Here I determine the share of Zn replaced by Mg at which ZnO (rock salt) reaches a band gap of 0.9 eV, within 0.1 eV, by calculation with PBEsol in Quantum ESPRESSO 7.5. Runs are only possible at 0, 25, 50, 75 and 100 %.

At 75 % I obtain 2.2 eV. Too high. I need a second run to see which way to move, and at 50 % I obtain 1.6 eV. I draw a straight line through the last two results. It meets the target near 21 %, so I run at 25 %, the closest setting, and get 1.2 eV. A straight line through the last two runs reaches the target at about 6 %. The nearest available setting is 0 %, which gives 0.9 eV. I am now within the tolerance of the target and stop after four runs.